To find the strain along [100] under uniaxial stress that gives Ga2InSb2P (Imm2) a volume per atom of 28.80 Å³ within 0.01 Å³, I ran SevenNet-0 calculations in SevenNet 0.13.0. The available settings for runs are 0, +0.8, +1.6 and +2.4 %, and no others.

Run one, at +0.8 %: 28.72 Å³. The value so far is too low. Since stretching a crystal usually gives it more volume, the next run was +2.4 %, which gave 28.89 Å³. A straight line through the last two runs reaches the target at about +1.55 %. The nearest available setting is +1.6 %, which gives 28.81 Å³. This meets the target of 28.80 Å³ within the tolerance, and the search stops after three runs.